**Finding a chosen band gap among crystals of three elements**

Using VASP with optB86b-vdW+U, the band gap is calculated for one of 10 crystals of three elements after another, until one comes within 0.10 eV of 0.48 eV. All calculations start from structures that had already been relaxed with PBEsol. To guide the choice, the mean atomic mass is known for all candidates:

```
candidate	structure	mean atomic mass (u)
Zn5SeS4	I-4m2	53
BaSnO3	cubic perovskite	61
Fe2SeO	Cmmm	52
Pb5SeS4	I-4m2	124
MnGa2O4	spinel	37
Zr2HfO6	P-3m1	51
BaZrO3	cubic perovskite	55
BaRuO3	cubic perovskite	57
Ce2SO2	P-3m1	69
TiSe2O6	P2_1/c	34
```

Earlier results for crystals of three elements show that those with a higher mean atomic mass mostly have a smaller band gap, which helps guide the choice.

Starting with BaSnO3, the calculation gives 0.88 eV. To bring the value down, a crystal with a higher mean atomic mass is needed. Ce2SO2, with a mean atomic mass of 69 u, gives 1.64 eV. This does not follow the rule of thumb: Ce2SO2 moves away from the target. Other factors besides the mean atomic mass play a part, so more candidates are tried. Since the result is above the target, a crystal with a higher mean atomic mass comes next. Pb5SeS4, at 124 u, gives 0.54 eV. That is close enough to 0.48 eV, which makes this the crystal the search was after.